Finding the right biaxial strain in the (001) plane for a chosen density in Hf2N2O (C2/c)

At which biaxial strain in the (001) plane does the density of Hf2N2O (C2/c) reach 11.108 g/cm³, to within 0.020 g/cm³? Calculations with PBEsol in VASP 6.6.1 can answer that. Here the choice is restricted: a run can be set up at -3, -2, -1 and 0 %, but nowhere else.

Starting at 0 %, the calculation gives 10.888 g/cm³. The result so far is too low, and physics points the way: stretching a crystal usually lowers its density. Moving accordingly to -2 % gives 11.118 g/cm³. This lands close enough to the target of 11.108 g/cm³, and the search stops there. For exactly 11.108 g/cm³, interpolation between the runs gives a setting of about -1.91 %.